# Search among crystals that contain tin by band gap

Calculations with mBJ in VASP 6.6.1 are made, candidate by candidate, to find which of 12 crystals that contain tin reaches a band gap of 2.427 eV within 0.100 eV. All structures had previously been relaxed using PBE+D3(BJ).

Each candidate is listed below with its known mean atomic mass.

| candidate | structure | mean atomic mass (u) |
|---|---|---|
| ZnSnO2 | P4mm | 54.0 |
| CdSnO2 | P4mm | 65.8 |
| GeSn3Se8 | P-3m1 | 88.4 |
| ZnSnO2 | Imma | 54.0 |
| GeSn2Se6 | C2/m | 87.1 |
| Ca2CdSnCl8 | P4mm | 49.6 |
| MgSnO3 | P4mm | 38.2 |
| CdSnO2 | P2_1/m | 65.8 |
| Sn3Se2S4 | Cm | 71.4 |
| MgSnO2 | P4mm | 43.8 |
| SnSe2 | CdI2 type | 92.2 |
| GeSn3Se8 | P2/m | 88.4 |

For crystals that contain tin, earlier results indicate that the band gap is mostly smaller where the mean atomic mass is higher. Candidates are chosen accordingly.

The first candidate is CdSnO2 (P4mm), with a calculated band gap of 1.371 eV. With the result too low, MgSnO2 is calculated next, as its mean atomic mass of 43.8 u is lower. The value obtained is 2.477 eV. The crystal sought is thereby found, and no further candidates are examined.